The task: find the biaxial strain in the (001) plane at which NbS3 (P-1) has a minimum direct gap of 0.48 eV, to within 0.01 eV. We compute with GFN1-xTB in tblite. The structures come from a prior relaxation with HSE06+D3. Runs are possible at -1.6, -0.8, 0, +0.8 and +1.6 %, and at no other setting.

We begin with 0 %. The result is 0.55 eV.

The result lies above the target. To find the direction, we run at -1.6 %, which yields 0.62 eV.

A straight line through the last two runs reaches the target at about +1.60 %. The nearest available setting, +1.6 %, gives 0.48 eV.

With this run the target 0.48 eV is met within the tolerance. The search is complete after three runs.